**The minimum optical phonon frequency across crystals that contain zinc and the crystal closest to a target**

We are looking among 10 crystals that contain zinc for one with a minimum optical phonon frequency of 47.6 cm⁻¹, give or take 5.0 cm⁻¹. Each candidate is calculated separately with r2SCAN in the unnamed plane-wave code. Earlier calculations provide the volume per atom for every candidate, listed in the following table.

| candidate | volume per atom (Å³) |
|---|---|
| Zn3CdSe4 (P-4m2) | 24.15 |
| ZnGa2SiN4 (I-42m) | 10.78 |
| ZnGa2SnN4 (I-42m) | 12.37 |
| ZnCd3S4 (P-43m) | 23.80 |
| Zn3CdSeS3 (Cm) | 21.75 |
| ZnGeP2 (I-42d) | 19.90 |
| Mg3ZnSn2O8 (R-3m) | 11.32 |
| ZnAg2SnSe3S (Cm) | 25.40 |
| ZnCdTe2 (P3m1) | 31.86 |
| Zn5Te2Se2S (R3m) | 24.36 |

Among crystals that contain zinc, a larger volume per atom has mostly gone with a lower minimum optical phonon frequency in earlier results. That guides which candidate we try.

First up is ZnGeP2, which gives 101.6 cm⁻¹.

Since that is too high, we choose ZnAg2SnSe3S, with a larger volume per atom of 25.40 Å³, and obtain 34.5 cm⁻¹.

A straight line through the last two results puts the target at a volume per atom of about 24.33 Å³. The nearest remaining candidate is Zn5Te2Se2S, at 24.36 Å³, and it gives 33.3 cm⁻¹.

The result for Zn5Te2Se2S moved away from the target, against the rule of thumb, so volume per atom is not all that counts. We continue. Since that is too low, we choose Zn3CdSeS3, with a smaller volume per atom of 21.75 Å³, and obtain 51.8 cm⁻¹.

This is the crystal we were after, found after four runs.